Finding the strain along [001] under uniaxial stress at which YGaIn2N4 (Pm) reaches a target mean nearest-neighbour distance

At what strain along [001] under uniaxial stress is the mean nearest-neighbour distance of YGaIn2N4 (Pm) 2.0704 Å, to within 0.0004 Å? We find out with PBEsol calculations in VASP 6.6.1. Runs are possible only at -2, -1, 0, +1 and +2 %.

A run at 0 % opens the search with 2.0661 Å. Because stretching a crystal usually moves its atoms apart, a value that is too low calls for a step toward +1 %. That run yields 2.0680 Å. A linear estimate places the target at about +2.3 %. Since +2 % is the nearest available setting, the next run uses it and gives 2.0702 Å. With this result inside the tolerance, the search ends. It takes three runs in all.